Search across 12 films with (110) faces that contain chlorine. Target ionisation energy: 6.516 eV ± 0.100 eV. Each candidate is run with r2SCAN in the unnamed plane-wave code.

For each candidate, mean nearest-neighbour distance is already known from earlier calculations:

\begin{tabular}{lrrr}
\hline
candidate & crystal structure & film & mean nearest-neighbour distance (Å) \\
\hline
ThCl4(110) & I4\_1/amd & 14.9 Å & 2.7010 \\
Li2ClF(110) & P4/mmm & 11.8 Å & 2.1416 \\
KCl(110) & rock salt & 11.3 Å & 3.0837 \\
SrCl2(110) & fluorite & 22.0 Å & 2.9824 \\
BaSrBiCl(110) & P4/mmm & 13.2 Å & 3.2747 \\
Cs4TlCl5(110) & I4 & 15.1 Å & 3.2914 \\
CuCl(110) & zinc blende & 5.6 Å & 2.2512 \\
Rb2K3Cl5(110) & – & 11 Å, Rb at the surface & 3.1425 \\
AgCl(110) & rock salt & 21.2 Å & 2.7290 \\
K3Ag2Cl5(110) & – & 11 Å, Ag at the surface & 2.8462 \\
LiCl(110) & rock salt & 3.6 Å & 2.2947 \\
K3Na2Cl5(110) & – & 11 Å, Na at the surface & 2.9398 \\
\hline
\end{tabular}

Guide for the selection: in earlier results for films with (110) faces that contain chlorine, mean nearest-neighbour distances and ionisation energies mostly move in opposite directions.

Starting point ThCl4(110), result 8.538 eV. Result too high. Next candidate Cs4TlCl5(110), mean nearest-neighbour distance 3.2914 Å, larger than before. Result 5.169 eV. A straight line through the last two results puts the target at a mean nearest-neighbour distance of about 3.0553 Å. Closest remaining: KCl(110) (3.0837 Å), giving 6.052 eV. Linear estimate: mean nearest-neighbour distance near 2.9746 Å. SrCl2(110), at 2.9824 Å, is nearest among those left and gives 6.466 eV. The result is close enough to 6.516 eV, so this crystal is the one. Search finished.